In this section, the share of Cu replaced by Ni was sought at which the distance to the site's neighbours of CoCu4 (C2/m) reached 2.510 Å to within 0.001 Å. The runs were made with PBEsol in the unnamed code. No settings other than 0, 4.17, 8.33 and 12.5 % could be used for the runs.

A first run was made at 4.17 %. It gave 2.497 Å. As the result lay below the target and the direction was not yet known, a second run was made at 12.5 %. This gave 2.495 Å. The change had moved the value away from the target. The search therefore turned to the other side, at 0 %, which gave 2.510 Å. This result met the target of 2.510 Å within the tolerance, which ended the search after three runs.

All calculations mentioned in this section appear below, listed in the sequence in which they were run.

<table>
<tr><th>share replaced (%)</th><th>mean distance to neighbours (Å)</th></tr>
<tr><td>4.17</td><td>2.497</td></tr>
<tr><td>12.5</td><td>2.495</td></tr>
<tr><td>0</td><td>2.510</td></tr>
</table>